The question here is at which biaxial strain in the (0001) plane the mean nearest-neighbour distance of CdHgSeS (R3m) reaches 2.5996 Å, within 0.0010 Å. We answer it with revPBE calculations in SIESTA 5.4.2. Only a fixed set of settings is available for runs, namely -3, -2, -1 and 0 %.

We start at −2 % and get 2.5933 Å. We know that stretching a crystal usually moves its atoms apart. With the current value too low, that points toward 0 %, which comes out at 2.6070 Å.

The last two runs, joined by a straight line, point to about −1.1 %. So we take −1 %, the closest available setting, which gives 2.6001 Å. The target of 2.5996 Å is met within the tolerance, and the search ends here.